The aim is to find the pressure at which P (black phosphorus) has a volume per atom of 9.1 Å³, to within 0.2 Å³. Each run uses PBEsol in the unnamed plane-wave code. No setting other than -2, -1, 0, 3, 7, 50, 75 and 100 GPa is available for a run.

Run one is made at 0 GPa and gives 15.9 Å³. The value so far is too high. Since pressure lowers the volume per atom, the next setting is 50 GPa. It gives 10.7 Å³. A straight line through the last two runs reaches the target at about 65.4 GPa. The nearest available setting is 75 GPa, which gives 9.8 Å³. A linear estimate from the last two results puts the target near 94.4 GPa. The closest setting available, 100 GPa, gives 9.2 Å³. At 100 GPa, with 9.2 Å³, the target of 9.1 Å³ is met after four runs.